Selection of a crystal with a target electron affinity from films with (11-20) faces that contain nitrogen

Which of 15 films with (11-20) faces that contain nitrogen has an electron affinity of 4.59 eV, within 0.08 eV? The candidates are calculated one by one with PBEsol in VASP. The band gap of each candidate is known from earlier calculations and is listed below.

| candidate | crystal structure | film | band gap (eV) |
|---|---|---|---|
| InN(11-20) | wurtzite | 5.3 Å | 0.4 |
| In2SbN(11-20) | R3m | 3.9 Å | 1.0 |
| Al3InN4(11-20) | P3m1 | 6.4 Å | 1.5 |
| ScInN2(11-20) | P3m1 | 3.5 Å | 1.6 |
| AlGaB2N4(11-20) | P3m1 | 7.2 Å | 2.2 |
| Ga2AsN(11-20) | P3m1 | 7.1 Å | 0.6 |
| AlWN2(11-20) | P3m1 | 5.9 Å | 0.3 |
| BN(11-20) | wurtzite | 8.9 Å | 3.8 |
| GaIn2AsN2(11-20) | P3m1 | 3.6 Å | 1.5 |
| Ga2PN(11-20) | P3m1 | 5.3 Å | 1.0 |
| GaN(11-20) | R-3m | 6.3 Å | 0.6 |
| In5As3N2(11-20) | R3m | 5.9 Å | 0.3 |
| GaAlN2(11-20) | R-3m | 7.3 Å | 0.0 |
| ZnGeN2(11-20) | R3m | 4.8 Å | 0.6 |
| Al2InPN2(11-20) | P3m1 | 3.5 Å | 2.0 |

In earlier results for films with (11-20) faces that contain nitrogen, the band gap and the electron affinity mostly move in opposite directions: a larger band gap goes with a smaller electron affinity. This is used to select candidates.

The search begins with Al3InN4(11-20), which gives 4.00 eV. With the value too low, Ga2AsN(11-20) is chosen next for its smaller band gap of 0.6 eV. Its result is 4.37 eV. A straight line through the last two results puts the target at a band gap of about 0.1 eV. GaAlN2(11-20) comes nearest among those left, at 0.0 eV. It gives 4.53 eV. This crystal is therefore the one sought, and the search ends.